The target is a lattice parameter a of 3.2340 Å for VMoSe3S (P3m1), within 0.0020 Å. The setting to vary is pressure. Each run uses PBE+D3(BJ) in VASP 6.6.1. The settings at which a calculation may be performed are restricted to 0, 1, 2 and 3 GPa.

The first run is at 3 GPa. It gives 3.2129 Å.

So far the result was too low. It is known that pressure usually shortens the lattice parameters. That pointed to 1 GPa as the next setting. The run gave 3.2344 Å. This is within the tolerance. The search ends here.